This part of the data set records a search for the thickness of a film with (001) faces that brings the net spin moment per atom of Co (fcc) to 1.700 μB, to within 0.004 μB, using calculations with PBE in GPAW. The settings available for runs are 3.5, 8.8, 14.1 and 19.4 Å, and each run uses exactly one of them.

A first calculation at 19.4 Å returns 1.692 μB. The search began at one end of the settings, where the result turned out too low. Only one direction was left open after that, and the following run, at 14.1 Å, gave 1.703 μB. With this the search was complete, since the result is within the tolerance.